## Selecting among crystals of space group P2/m a crystal with a chosen shear modulus

We wish to identify which of 16 crystals of space group P2/m comes within 5.0 GPa of a shear modulus of 33.5 GPa. Each candidate is calculated separately in UPET with PET-OMat-S. For each candidate, the mean nearest-neighbour distance is known from earlier calculations and is shown below.

| candidate | mean nearest-neighbour distance (Å) |
|---|---|
| InAgAu2Sn4 | 2.859 |
| HfTiNbWN4 | 2.188 |
| Fe7Co6Ni | 2.457 |
| Co4NiCu2Ir | 2.517 |
| Ti3VAl6Ni2 | 2.567 |
| NaCrMoS4 | 2.466 |
| WMoSO9 | 1.779 |
| Pb6TeSe2S3 | 3.069 |
| Co5NiCu2 | 2.469 |
| Lu2Fe3Ru3Si4 | 2.469 |
| ScGaInBN4 | 1.705 |
| NiSbTe4 | 2.731 |
| LaAlAu3Ge | 2.799 |
| TiTaNb2C4 | 2.216 |
| FeSeS | 2.290 |
| Zr6CN5 | 2.294 |

Among crystals of space group P2/m, a larger mean nearest-neighbour distance has mostly gone together with a lower shear modulus in earlier results. This helps us decide which candidate to try next.

A first calculation is made for Co5NiCu2. The result is 80.8 GPa. The result exceeds the target. Following the rule of thumb, we move to a larger mean nearest-neighbour distance and calculate LaAlAu3Ge, whose mean nearest-neighbour distance is 2.799 Å. The result is 30.1 GPa. The value of 30.1 GPa for LaAlAu3Ge lies within the tolerance, so no further candidates need to be calculated. The search took two runs.